Using MACE-MPA-0 in MACE, I compute the elastic constant C44 of one candidate after another among 13 crystals of space group R3m that contain gold until one is at 36.76 GPa to within 1.00 GPa. The formation energy for every candidate is known from previous runs. Here they are:

```
candidate   formation energy (eV/atom)
GaAuTe2                          -0.21
Li4InAu2Sn                       -0.51
TlAuP2                            0.25
Zr2AuIrSn2                       -0.66
Li2AlAuAs2                       -0.44
Li4Au2SiSn                       -0.49
Li4In2CoAu                       -0.25
GaIn3Au3Sb                       -0.11
GaAuSe2                          -0.27
ZnAu2Sn2Pb                       -0.12
InAu2Sn2Pb                       -0.15
Cd2AgAuSb2                       -0.06
Li4Au2SnPb                       -0.47
```

Among crystals of space group R3m that contain gold, a higher formation energy has mostly gone with a lower elastic constant C44 in earlier results, so I let that guide the choice.

1. Starting with GaAuTe2, I get an elastic constant C44 of 8.89 GPa.
2. That is too low, so next is a crystal with a lower formation energy: Zr2AuIrSn2, at -0.66 eV/atom. It gives 44.01 GPa.
3. By a straight line through the last two points, the target lies at a formation energy of about -0.57 eV/atom. Of the candidates left, Li4InAu2Sn is closest with -0.51 eV/atom. It gives 20.44 GPa.

The search turns up nothing further. What I have so far, together with the rule behind the search, places the wanted formation energy between -0.66 eV/atom and -0.51 eV/atom. I have no untried candidate in that range. My closest result remains 44.01 GPa, for Zr2AuIrSn2.